A worked example: the mean nearest-neighbour distance of Cs2HfTiBr6 (P-3m1) as a function of the biaxial strain in the (0001) plane

In this example, the question is at which biaxial strain in the (0001) plane the mean nearest-neighbour distance of Cs2HfTiBr6 (P-3m1) reaches 2.9241 Å, within 0.0007 Å. To answer it, we run calculations with PBE in SIESTA. Before you choose, check which settings are available. The calculations exist only for -3, -2, -1 and 0 %.

Starting at 0 %, the result is 2.9290 Å. So far the value is too high. Since stretching a crystal usually moves its atoms apart, the next setting should lie on the side this points to, so we try -1 %. It gives 2.9239 Å. Here the result matches the target of 2.9241 Å within the tolerance, and the search ends. For a finer answer, interpolation between the runs puts exactly 2.9241 Å at roughly -0.96 %.